Selection of crystals with the cubic perovskite structure by bulk modulus

Question: which of 11 crystals with the cubic perovskite structure has a bulk modulus of 241 GPa, within 4 GPa? Method: LDA in VASP, one candidate per run.

The table lists the mean nearest-neighbour distance of each candidate, taken from earlier calculations.

```
candidate	mean nearest-neighbour distance (Å)
TaAgO3	2.1265
YAlO3	1.9742
SiPbO3	1.9925
BaPbO3	2.3026
NaMoO3	2.0767
PbZrO3	2.2275
KTaO3	2.1452
NaTaO3	2.1250
TiGeO3	2.0631
BaTaO3	2.1906
KZnF3	2.1558
```

Within crystals with the cubic perovskite structure, the bulk modulus is mostly lower where the mean nearest-neighbour distance is larger. Earlier results show this trend. It guides which candidate comes next.

The first candidate is BaTaO3. Its bulk modulus comes out at 211 GPa. Below the target. The search turns to TaAgO3, whose mean nearest-neighbour distance is 2.1265 Å, a smaller value. Its result is 238 GPa. This crystal is the match. The search took two runs.